# The volume per atom of GaCuS2 (I-42d) as a function of biaxial strain in the (110) plane

This section locates, by PBEsol calculations in VASP 6.6.1, the biaxial strain in the (110) plane for which the volume per atom of GaCuS2 (I-42d) equals 17.49 Å³ within 0.04 Å³. Calculations are available only at -3.6, -2.4, -1.2 and 0 %.

The calculation at 0 %, the starting point, gives 18.28 Å³.

It is known that stretching a crystal usually gives it more volume. As the result was too high, the search moved to −1.2 % and obtained 18.02 Å³.

A straight line through the two most recent points meets the target near −3.6 %. The run at −3.6 %, the nearest possible setting, yields 17.51 Å³.

With this, the search for 17.49 Å³ is complete after three runs.